At what biaxial strain in the plane normal to [001] does BeTe (zinc blende) attain a volume per atom of 22.0 Å³, to within 0.1 Å³? Calculations with PBE in the unnamed plane-wave code are used to answer this. Within this study, a crystal can be evaluated at -2.42, -1.04, 0 and +0.94 % only.

The initial setting is 0 %. This gives 22.7 Å³. The result up to this point is too high. Given that stretching a crystal usually gives it more volume, the setting -1.04 % is examined next. It gives 22.4 Å³. The last two results, joined by a straight line, point to about -2.43 %. Calculation at the nearest available setting, -2.42 %, returns 22.0 Å³. With this result inside the tolerance, the search is complete after three runs.

All runs of this study are tabulated below in the order of their execution.

```
strain (%)	volume per atom (Å³)
0	22.7
-1.04	22.4
-2.42	22.0
```